**Selecting crystals of space group Amm2 by band gap**

Which of 11 crystals of space group Amm2 has a band gap of 2.520 eV, within 0.100 eV? Candidates are calculated one after another with TPSS in VASP 6.6.1.

Known values of the mean nearest-neighbour distance from earlier calculations are collected for all candidates here.

| candidate | mean nearest-neighbour distance (Å) |
|---|---|
| Al2GaInP4 | 2.395 |
| ScNbPb2O6 | 2.056 |
| ScTaGe2O6 | 1.933 |
| BaCaHf2O6 | 2.165 |
| KLaHf2O6 | 2.199 |
| Ga2In6Te7S | 2.853 |
| NiPd5Ge3 | 2.476 |
| Ba3Ti2SnO9 | 2.127 |
| ZrHf3N2 | 2.231 |
| ScTaPb2O6 | 2.064 |
| GaIn3AsN3 | 2.142 |

In earlier results for crystals of space group Amm2, crystals whose mean nearest-neighbour distance is larger mostly had a smaller band gap. The search follows this rule within the family.

1. Starting with Al2GaInP4 gives 1.454 eV.
2. With the result too low, ZrHf3N2 is chosen for its smaller mean nearest-neighbour distance of 2.231 Å. It returns 0.000 eV.
3. Contrary to the rule of thumb, ZrHf3N2 lands further from the target. Other factors besides mean nearest-neighbour distance play a part. With the result too low, ScTaGe2O6 is chosen for its smaller mean nearest-neighbour distance of 1.933 Å. It returns 3.021 eV.
4. A straight line through the last two results puts the target at a mean nearest-neighbour distance of about 1.982 Å. Of the remaining candidates, ScNbPb2O6 comes nearest (2.056 Å) and gives 2.497 eV.

With this result, the crystal sought has been found, and the search stops after four runs.